An effective hole mass of 0.60 mₑ, within 0.06 mₑ, is wanted from one of 8 crystals of space group Pmm2 that contain oxygen. Calculations with mBJ in VASP test the candidates one after another. Before these calculations, each structure was relaxed with r2SCAN.

From earlier calculations, the candidates have these minimum direct gaps:

| candidate | minimum direct gap (eV) |
|---|---|
| TaAlPb2O6 | 2.4 |
| ZrSiGe2O6 | 3.3 |
| TaPb2BiO6 | 2.7 |
| ZrSn2Pb3O9 | 3.1 |
| CaZr2PbO6 | 4.4 |
| Ta2O5 | 4.0 |
| ZrSnPb2O6 | 3.8 |
| NbPb2AsO6 | 1.3 |

Earlier results on crystals of space group Pmm2 that contain oxygen show minimum direct gap and effective hole mass rising together in most cases. So a larger minimum direct gap points to a larger effective hole mass.

1. The first calculation, for NbPb2AsO6, gives an effective hole mass of 0.29 mₑ.
2. That is too low. So we take a crystal with a larger minimum direct gap: TaAlPb2O6, at 2.4 eV. It gives 0.60 mₑ.

This crystal fits. No further candidate is needed.